For Si7Ge (C2/m), we look for the biaxial strain in the (010) plane that brings the mean nearest-neighbour distance to 2.3755 Å, allowing a deviation of 0.0020 Å, and we do so by running PBEsol calculations in GPAW 26.7.0. The only settings at which we can run the calculation are -1.5, -0.75, 0, +0.75 and +1.5 %.

At 0 %, the first calculation gives a value of 2.3580 Å. We know that stretching a crystal usually moves its atoms apart. With the current value too low, this points us toward +0.75 %, and the run there gives 2.3678 Å. A linear estimate from the last two runs places the target near +1.34 %. The nearest setting we can use is +1.5 %, and there the calculation gives 2.3744 Å. The result therefore lies close enough to the target of 2.3755 Å, and we stop after three runs.